At what pressure is the mean nearest-neighbour distance of TaS2 (R3m) equal to 2.4622 Å, within 0.0004 Å? We answer with r2SCAN+rVV10 runs in VASP 6.6.1. Runs are possible only at 0, 0.5, 1 and 2 GPa.

The first run, at 0 GPa, gives 2.4702 Å. Because pressure usually brings the atoms closer together, a result that is too high calls for 1 GPa next. It gives 2.4661 Å. The last two runs, joined by a straight line, meet the target at about 1.95 GPa. At 2 GPa, the nearest setting, the result is 2.4621 Å. This lies within the tolerance, so the search ends after three runs.